The task is to find the pressure at which Hg4Sn2TeS5 (P3m1) has a density of 8.01 g/cm³, allowing a deviation of 0.01 g/cm³. To do so, we perform calculations with PBE in VASP. In the present case, a calculation can be run at 0, 0.5, 1 and 2 GPa only.

We begin at 0 GPa and obtain 7.75 g/cm³. The value so far is too low. We know that pressure raises the density, so the next setting to try is 1 GPa. It gives 7.88 g/cm³. A linear estimate from the last two runs places the target near 2.00 GPa. The closest setting we can use is 2 GPa, and there the result is 8.01 g/cm³. With this result the target is met within the tolerance. In total the search required three runs.